Which biaxial strain in the (010) plane gives AlInCu2O4 (C2/m) an in-plane stress of 1.548 GPa? The tolerance is 0.400 GPa. Runs with PBEsol in VASP settle this. Each run must use one of the settings -1, -0.5, +0.5 and +1 %.

The search starts at -0.5 %. The value there is -1.848 GPa. The value so far is too low. It is known that more stretching needs more tensile stress. The next setting is chosen on the side this points to. That setting is +1 %. It gives 3.513 GPa.

Drawing a straight line through the last two results gives about +0.45 %. The closest setting available is +0.5 %. It yields 1.786 GPa. This value counts as a match for the target of 1.548 GPa. The search ends here.